At which strain along [100] under uniaxial stress does the mean nearest-neighbour distance of Si5C3 (Pm) come to 1.840 Å, within 0.001 Å? Calculations with r2SCAN in VASP 6.6.1 answer this. Runs are available only at the following settings: -1, 0, +1 and +2 %.

The first calculation is done at 0 % and comes out at 1.842 Å. So far the result is too high. It is known that stretching a crystal usually moves its atoms apart, which points the search toward -1 %. That run gives 1.840 Å. This is close enough to 1.840 Å, so no further runs are needed.